# Finding the strain along [11-20] under uniaxial stress that gives Tl2O (R-3m) the wanted density

This entry searches for the strain along [11-20] under uniaxial stress at which the density of Tl2O (R-3m) is 10.237 g/cm³, allowing 0.004 g/cm³. PET-MAD-S 1.6+D3(BJ) calculations in UPET supply the values. Runs are possible only at the following settings: -0.75, 0, +0.75 and +1.5 %.

The first run, at +0.75 %, gives 10.204 g/cm³. So far the result is too low. It is known that stretching a crystal usually lowers its density. That points to 0 % as the next setting, and it gives 10.235 g/cm³. With this result inside the tolerance, the search is complete after two runs.